This search targets a lattice parameter c of 17.1287 Å, within 0.0090 Å, for ZrAl3 (I4/mmm). The variable is the share of Al replaced by Zn, and PBEsol calculations in GPAW 26.7.0 supply each value. Runs are available at 0, 3.33, 8.33 and 16.67 % and at no other settings.

The first run, at 3.33 %, gives 17.1600 Å. The value lies above the target. One run alone does not reveal the direction, so we try 0 % next and obtain 17.1861 Å. A linear estimate places the target at about 7.3 %. Taking the nearest available setting, 8.33 %, we obtain 17.1242 Å. With this result inside the tolerance, the search concludes.